# Search over biaxial strain in the (111) plane for a wanted volume per atom of Co3O4 (Fd-3m)

Using VASP with PBEsol, the search determines the biaxial strain in the (111) plane at which the volume per atom of Co3O4 (Fd-3m) equals 9.266 Å³, within a tolerance of 0.010 Å³. No runs can be made between the listed settings, which are 0, +0.8, +1.6 and +2.4 %.

Starting at 0 %, the workflow obtains 9.048 Å³. The value obtained so far is too low. Because stretching a crystal usually gives it more volume, the search moves to +0.8 %, which gives 9.120 Å³.

A straight line through the last two runs reaches the target at about +2.42 %. The nearest available setting is +2.4 %, which gives 9.261 Å³. With this, the target of 9.266 Å³ is met within the tolerance, and no further runs are needed.

Taken together, the runs described in this section are summarised below in the order in which they were made.

```
strain (%)  volume per atom (Å³)
0                          9.048
0.8                        9.120
2.4                        9.261
```